### Searching films with (11-20) faces that contain arsenic for the desired ionisation energy

Which of 8 films with (11-20) faces that contain arsenic has an ionisation energy of 5.29 eV, within 0.02 eV? The candidates were calculated one at a time with r2SCAN in the unnamed plane-wave code to answer this. Before these calculations, all structures were relaxed with PBE. The following table gathers the band gap of the candidates, taken from earlier calculations.

| candidate | crystal structure | film | band gap (eV) |
|---|---|---|---|
| Al2AsP(11-20) | R3m | 9.9 Å | 1.206 |
| AlGa2In2As5(11-20) | R3m | 8.4 Å | 1.407 |
| Ga2SbAs(11-20) | R3m | 10.6 Å | 0.718 |
| GaInAs2(11-20) | R3m | 4.2 Å | 1.834 |
| Ga5AsP4(11-20) | R3m | 7.9 Å | 1.495 |
| Ga2InSbAs2(11-20) | P3m1 | 8.6 Å | 1.179 |
| GaInAsN(11-20) | R3m | 3.7 Å | 1.538 |
| GaIn3As4(11-20) | R3m | 10.8 Å | 0.928 |

For films with (11-20) faces that contain arsenic, previous results indicate that the ionisation energy is mostly higher when the band gap is larger, and the search made use of this. The first candidate is GaInAsN(11-20), whose ionisation energy comes out as 5.44 eV. The value is too high, which points to a crystal with a smaller band gap, and AlGa2In2As5(11-20), whose band gap is 1.407 eV, yields 5.29 eV. This crystal meets the target within the tolerance and ends the search.